### Searching crystals that contain mercury for a target minimum direct gap

Aim of this experiment: find, among 14 crystals that contain mercury, one with a minimum direct gap of 0.896 eV (tolerance 0.030 eV). Method: PBEsol+D3(BJ) in GPAW, one candidate after the other.

Each candidate is listed below with its mean atomic mass, which is known in advance.

| candidate | structure | mean atomic mass (u) |
|---|---|---|
| Zn3HgSe4 | P3m1 | 89.08 |
| Zn3HgS4 | P3m1 | 65.62 |
| MgHgS2 | R3m | 72.25 |
| ZnCdHgTe3 | P3m1 | 126.86 |
| Mg2HgTe2Se | I-4m2 | 97.23 |
| MgHgS2 | P-4m2 | 72.25 |
| AlHgAsSe | R3m | 95.37 |
| HgF2 | fluorite | 79.53 |
| CdHgS2 | P-4m2 | 94.28 |
| Zn2HgTe2Se | I-4m2 | 110.92 |
| CdHgS2 | R3m | 94.28 |
| ZnHgS2 | R3m | 82.52 |
| BeHgS2 | R3m | 68.43 |
| ZnHgS2 | P-4m2 | 82.52 |

To guide the choice, we rely on a trend seen in earlier results for crystals that contain mercury: where the mean atomic mass is higher, the minimum direct gap is mostly smaller.

The first calculation, for AlHgAsSe, gives 0.360 eV. The value falls short of the target. A candidate with a lower mean atomic mass is BeHgS2 (68.43 u), and its result is 0.850 eV. A straight line through the last two results puts the target at a mean atomic mass of about 65.90 u. Of the remaining candidates, Zn3HgS4 (65.62 u) comes nearest. It gives 0.912 eV. This value matches the target of 0.896 eV, so the crystal is the one sought, and we stop here.